Pressure and the density of Sb (Pm-3m)

Sought here is the pressure at which Sb (Pm-3m) attains a density of 7.53 g/cm³, within 0.03 g/cm³, as calculated with PET-OMAD-S in UPET 0.3.1. Runs are restricted to 0, 1.5, 3, 4.5 and 6 GPa, and no intermediate settings can be computed.

At 0 GPa, the first run gives 7.05 g/cm³. So far the value is too low. Since pressure raises the density, the next setting lies on the side that corrects this, and 1.5 GPa gives 7.21 g/cm³. According to a straight line through the last two runs, about 4.5 GPa should meet the target. The run at 4.5 GPa, the closest setting, gives 7.54 g/cm³. The target of 7.53 g/cm³ is met within the tolerance, and no further runs are needed.